To find which of 10 crystals that contain gallium reaches an effective hole mass of 0.244 mₑ within 0.030 mₑ, calculations with PBE in VASP are made candidate by candidate.

Earlier calculations provide the band gap for every candidate, as collected in the following table.

| candidate | structure | band gap (eV) |
|---|---|---|
| Al3Ga3In2N8 | Cm | 1.28 |
| Ba4TaGaO8 | C2/m | 3.14 |
| MgGa2Se4 | I-42m | 1.09 |
| La2AlGaSe6 | R3 | 1.95 |
| Al5GaP6 | P3m1 | 1.56 |
| NbGaSn2O6 | P4/mmm | 0.93 |
| Al2GaAs2P | I-4m2 | 1.30 |
| AlGaBP3 | Imm2 | 0.79 |
| Al3GaIn2N6 | P1 | 1.87 |
| Al4GaSb5 | Cm | 0.89 |

For crystals that contain gallium, earlier results indicate that the effective hole mass is mostly larger where the band gap is larger. The search uses this as a guide. To begin with, La2AlGaSe6 is calculated and yields 0.841 mₑ. Since the result is too high, the next candidate has a smaller band gap. This is Al5GaP6, at 1.56 eV, and it gives 0.335 mₑ. Taking a straight line through the last two results, a band gap of about 1.49 eV should meet the target. This makes Al2GaAs2P, at 1.30 eV, the next choice, and it gives 0.211 mₑ. The search ends here without a suitable crystal. Its guiding rule, applied to the results obtained so far, points to a band gap between 1.30 eV and 1.56 eV, yet no remaining candidate lies in this interval. Closest was Al2GaAs2P, with 0.211 mₑ.